### Finding a crystal with a chosen density among crystals that contain chlorine

Which of 13 crystals that contain chlorine has a density of 3.091 g/cm³, within 0.100 g/cm³? To find out, the density was calculated for one candidate after another with PET-OMAD-S in UPET. The table below gives the mean atomic mass of every candidate, which was known beforehand.

| candidate | structure | mean atomic mass (u) |
|---|---|---|
| NaLiCl2 | R-3m | 25 |
| Hg2P3Cl | C2/c | 88 |
| CsTlCl3 | Fm-3m | 89 |
| Ca6Sb3Br2Cl | P31m | 67 |
| LiCuCl2 | Pmn2_1 | 35 |
| NaCuCl2 | Amm2 | 39 |
| Tl2AgBiCl6 | Fm-3m | 94 |
| Na2ICl | P4/mmm | 52 |
| Cs2Ge2BrCl5 | Cmmm | 67 |
| NaAgCl2 | P4/mmm | 50 |
| K4HCl3 | Pm-3m | 33 |
| KMgCl3 | cubic perovskite | 34 |
| KAs4ClO6 | P6/mmm | 39 |

The choice of candidates was guided by earlier results for crystals that contain chlorine, in which a higher mean atomic mass is mostly accompanied by a higher density.

The calculation for Ca6Sb3Br2Cl, the first candidate, gives 3.253 g/cm³. As this is too high, a crystal with a lower mean atomic mass was needed, and Na2ICl, at 52 u, gives 3.078 g/cm³. With 3.078 g/cm³, Na2ICl is close enough to 3.091 g/cm³, and the search finished after two runs.